Finding the pressure that gives AlRh (CsCl type) a chosen density

We want the density of AlRh (CsCl type) to come to 8.57 g/cm³, give or take 0.02 g/cm³, by changing the pressure. Each run is a calculation with PBEsol in GPAW. Only the following settings are available for runs: 0, 3, 6 and 12 GPa.

The run at 0 GPa comes first and gives 8.13 g/cm³. Our current result is too low. We know that pressure raises the density, and this tells us to move to 3 GPa. There the value is 8.25 g/cm³.

A straight line through the last two runs reaches the target at about 11.0 GPa. The nearest available setting is 12 GPa, which gives 8.56 g/cm³. We have reached the target of 8.57 g/cm³ within the tolerance, which ends the search.